### Which shear strain between [110] and [001] gives SiO2 (P4_12_12) the band gap we want

The question is at which shear strain between [110] and [001] the band gap of SiO2 (P4_12_12) reaches 6.761 eV, within 0.005 eV. I answer it with LDA calculations in CP2K. The structures come from an earlier relaxation with PBEsol, not with the method used here. I can run the calculations at 0, +1.12, +2.25 and +3.38 % and at no other settings.

I start at 0 % and get 6.805 eV. The first run was made at an extreme of the available settings, and the value obtained was too high. Only the settings on one side therefore remain, and +2.25 % is taken next. It gives 6.761 eV. This lies within the tolerance, so I stop the search.